A crystal is sought among 10 crystals of space group P-3m1 whose lattice thermal conductivity at 300 K lies within 1 W/(m K) of 11 W/(m K). The candidates are calculated in turn with PBEsol, run in Quantum ESPRESSO 7.5.

Earlier calculations have already determined the Debye temperature of each candidate. These values are listed here.

```
candidate,elastic Debye temperature (K)
MgAl2C2,826.19
Li6NCl3,517.07
Sc2AlN3,925.35
Zr2SN2,529.29
CaCd2As2,268.01
Sc2GaN3,713.96
La2SeO2,344.53
CaZn2P2,425.01
Li2ZrN2,790.31
Y2O3,425.32
```

The choice is guided by a trend seen in earlier results for crystals of space group P-3m1: where the Debye temperature is higher, the lattice thermal conductivity at 300 K is mostly higher. For Li6NCl3, chosen first, the result is 2 W/(m K). Since the value falls short of the target, we turn to a crystal with a higher Debye temperature, Li2ZrN2 (790.31 K). Its result is 13 W/(m K). Linear estimate from the last two results: the target should lie at a Debye temperature near 740.63 K. The closest remaining candidate is Sc2GaN3, with 713.96 K. Its result is 11 W/(m K). The search ends here after three runs: this crystal meets the target.